**Finding the pressure that gives Nb5CN4 (R-3m) a desired lattice parameter c**

Here the question is at which pressure the lattice parameter c of Nb5CN4 (R-3m) comes to 38.246 Å (within 0.040 Å). Calculations with r2SCAN in the unnamed code provide the answer. Runs are available at 0, 5, 10 and 20 GPa and at no other settings.

Our first calculation was done at 5 GPa. It yields 38.071 Å. The value so far is too low. Since pressure usually shortens the lattice parameters, the next run moved to 0 GPa, which gave 38.269 Å. This meets the target of 38.246 Å within the tolerance, which concludes the search.